Looking through crystals of space group Cm for the target minimum direct gap

Which of 10 crystals of space group Cm reaches a minimum direct gap of 0.43 eV, within 0.03 eV? We compute candidates one by one using PBE+D3(BJ) in GPAW.

Earlier calculations supply the volume per atom of the candidates. They appear in the following table.

```
candidate,volume per atom (Å³)
YBi2SbS6,24.9
VInN2Cl2,18.7
Al4Sb2AsP,25.1
Mo4Se7S,19.4
Mo5Te3Se7,21.0
Bi2IBr,37.1
GaIn5Se5S,27.9
InBi2SbS6,23.6
Sc3BiTe5Se,28.2
W4Se7S,19.5
```

For crystals of space group Cm, earlier results link a larger volume per atom to a smaller minimum direct gap in most cases. That guides which candidate comes next.

We begin the search at GaIn5Se5S, which yields 0.47 eV.

Too high. We pick Sc3BiTe5Se with a larger volume per atom of 28.2 Å³ and obtain 0.45 eV.

The result meets the target of 0.43 eV, so this crystal is the answer.